We wish to determine the biaxial strain in the (0001) plane for which NiPtTe2 (R3m) has an in-plane stress of 2.49 GPa, allowing a tolerance of 0.20 GPa. Each trial is a calculation with PBEsol, carried out in CP2K 2026.2. The admissible settings for a run are -1.6, -0.8, +0.8 and +1.6 %. No other values can be treated.

Starting at +0.8 %, we obtain 1.17 GPa. As the value found so far is too low and more stretching needs more tensile stress, the search continues with +1.6 %. The result at this setting is 2.39 GPa. This agrees with the target within the tolerance, and the search concludes.